Picking out one of the crystals of three elements by its mean nearest-neighbour distance

Among 12 crystals of three elements, I looked for one with a mean nearest-neighbour distance of 2.7623 Å (within 0.0300 Å), calculating the candidates one after another with r2SCAN+D4 in VASP.

The mean atomic mass, known beforehand for all candidates, is given in the table below.

```json
[
  {"candidate": "MgHgCl4 (P-4m2)", "mean atomic mass (u)": 61.12},
  {"candidate": "AgInTe2 (I-42d)", "mean atomic mass (u)": 119.47},
  {"candidate": "BaZnSi (P6_3/mmc)", "mean atomic mass (u)": 76.93},
  {"candidate": "AlPO4 (I-4)", "mean atomic mass (u)": 20.33},
  {"candidate": "In4Se3S (P3m1)", "mean atomic mass (u)": 91.03},
  {"candidate": "Al2TeSe (P6_3mc)", "mean atomic mass (u)": 65.13},
  {"candidate": "CsSN (Amm2)", "mean atomic mass (u)": 59.66},
  {"candidate": "CsCdSb (P4/nmm)", "mean atomic mass (u)": 122.36},
  {"candidate": "LiSbO3 (R-3)", "mean atomic mass (u)": 35.34},
  {"candidate": "BiSBr (Pnma)", "mean atomic mass (u)": 106.98},
  {"candidate": "MgZn3Te4 (P3m1)", "mean atomic mass (u)": 91.36},
  {"candidate": "Al4Se3S (P3m1)", "mean atomic mass (u)": 47.11}
]
```

For crystals of three elements, earlier results show that the mean nearest-neighbour distance is mostly larger where the mean atomic mass is higher, so the search follows that trend.

1. Starting with AlPO4, the calculation gives 1.5585 Å.
2. That is too low, so the next candidate should have a mean atomic mass that is higher: BiSBr, with 106.98 u. It gives 2.7475 Å.

That matches the target of 2.7623 Å, and the search ends after two runs.